# Selection of crystals of three elements by maximum zone-centre phonon frequency without LO shift

The question was which of 14 crystals of three elements had a maximum zone-centre phonon frequency without LO shift of 362.8 cm⁻¹, within 20.0 cm⁻¹. The maximum zone-centre phonon frequency without LO shift was calculated for one candidate at a time with r2SCAN+D4 in VASP.

The volume per atom of each candidate, known from earlier calculations, was as follows.

| candidate | volume per atom (Å³) |
|---|---|
| Ga2AsP (P3m1) | 21.2 |
| MgHgO2 (P3m1) | 14.3 |
| GaAlAs2 (P-4m2) | 22.6 |
| Hg4Se3S (P-43m) | 28.4 |
| GaInAs2 (P-4m2) | 25.2 |
| K2IBr (P4/mmm) | 35.0 |
| CsKS (half-Heusler) | 39.9 |
| K4SeS (R-3m) | 35.5 |
| In2AsP (P-4m2) | 26.8 |
| In2AsP (P3m1) | 26.8 |
| GaInSb2 (P3m1) | 31.7 |
| CsCdSb (P4/nmm) | 36.5 |
| AgHF2 (R-3m) | 13.7 |
| GaInSb2 (P-4m2) | 31.6 |

For crystals of three elements, earlier results indicated that the maximum zone-centre phonon frequency without LO shift was mostly lower where the volume per atom was larger. This rule guided the search.

The first candidate was GaInSb2 (P-4m2), whose maximum zone-centre phonon frequency without LO shift came out as 205.7 cm⁻¹.

To raise the value, Hg4Se3S was calculated next, its volume per atom being 28.4 Å³ and thus smaller. The result was 235.9 cm⁻¹.

Drawing a straight line through the previous two results pointed to a volume per atom of about 15.0 Å³. Among those left, MgHgO2 (14.3 Å³) was closest. Its result was 600.9 cm⁻¹.

A linear estimate from the last two results placed the target near a volume per atom of 23.5 Å³. The closest candidate left was GaAlAs2, with 22.6 Å³, which gave 378.3 cm⁻¹.

As this crystal met the target of 362.8 cm⁻¹, it was taken as the result of the search.